For TiB2 (P6/mmm), the biaxial strain in the (11-20) plane giving a minimum optical phonon frequency of 531.25 cm⁻¹ within 0.90 cm⁻¹ is searched for, using PBEsol as implemented in CP2K. The settings considered here are restricted to -3, -2, -1 and 0 %.

At 0 %, a value of 524.36 cm⁻¹ is obtained.
The first calculation used the setting at one end of the range and gave a value below the target. The search was accordingly restricted to the remaining side, where −2 % yielded 536.63 cm⁻¹.
From a straight line through the two most recent results, the target is expected at about −1.1 %. The run is made at −1 %, the nearest available setting, and gives 531.00 cm⁻¹.
With this value, the target of 531.25 cm⁻¹ is met within the tolerance, so the search was ended after three runs.